To determine the biaxial strain in its plane at which TaTeS (single layer) attains a mean nearest-neighbour distance of 2.590 Å, within 0.001 Å, a series of PBE calculations was carried out in GPAW 26.7.0. Only the settings 0, +1, +2 and +4 % can be examined, as the runs are restricted to these values.

At +1 %, the initial run yields 2.596 Å. It is known that stretching a crystal usually moves its atoms apart. As the result so far was too high, the search continued with 0 %, yielding 2.590 Å. That result falls within the tolerance, which brought the search to an end.